### Which of the films that contain oxygen has the ionisation energy we need

This search covers 12 films that contain oxygen and looks for an ionisation energy of 6.6 eV within 0.1 eV, using PBE+D3 as implemented in CP2K 2026.2 for one candidate after another. For each candidate, the mean nearest-neighbour distance is known from earlier calculations and is given in the following table.

| candidate | crystal structure | film | mean nearest-neighbour distance (Å) |
|---|---|---|---|
| ZnCd3O4(010) | C2/m | 4.9 Å | 2.050 |
| MgZnO2(110) | – | 8 Å, Zn at the surface | 2.120 |
| GeO2(001) | P4_12_12 | 7.2 Å | 1.728 |
| CuBiTeO(100) | P4/nmm | 8.0 Å | 2.364 |
| Bi2SO2(100) | I4/mmm | 3.8 Å | 2.305 |
| LaLuO3(11-20) | P3m1 | 5.6 Å | 2.178 |
| SrCO3(001) | Pnma | 12.7 Å | 1.556 |
| MgO(001) | – | 8 Å, Mg at the surface | 2.081 |
| GeSnO4(010) | Cmmm | 10.0 Å | 1.960 |
| Cd2As2O7(110) | C2/m | 5.6 Å | 1.816 |
| Al2O3(100) | C2/m | 17.4 Å | 1.794 |
| SnO2(001) | rutile | 9.6 Å | 2.033 |

Among films that contain oxygen, a larger mean nearest-neighbour distance mostly goes with a lower ionisation energy, according to earlier results. This tells us where to look first.

We begin with Al2O3(100) and obtain 6.8 eV.

Above target, so we go to Cd2As2O7(110), whose mean nearest-neighbour distance is larger at 1.816 Å. Result: 7.5 eV.

The result for Cd2As2O7(110) moved away from the target, against the rule of thumb, so the mean nearest-neighbour distance is not all that counts. We carry on with the search. To bring the value down we choose a larger mean nearest-neighbour distance: GeSnO4(010) has 1.960 Å and gives 7.2 eV.

From the two latest results, a straight line gives a mean nearest-neighbour distance of roughly 2.248 Å. Among those left, Bi2SO2(100) is nearest with 2.305 Å, and its result is 5.1 eV.

Drawing a straight line through the last two points, we expect the target near a mean nearest-neighbour distance of 2.059 Å. So we take ZnCd3O4(010) (2.050 Å) and get 4.9 eV.

The value for ZnCd3O4(010) moved the wrong way, which shows that the mean nearest-neighbour distance is not the whole story. We keep going. To bring the value up we choose a smaller mean nearest-neighbour distance: SnO2(001) has 2.033 Å and gives 6.6 eV.

That meets the target of 6.6 eV within the tolerance, and the search stops here.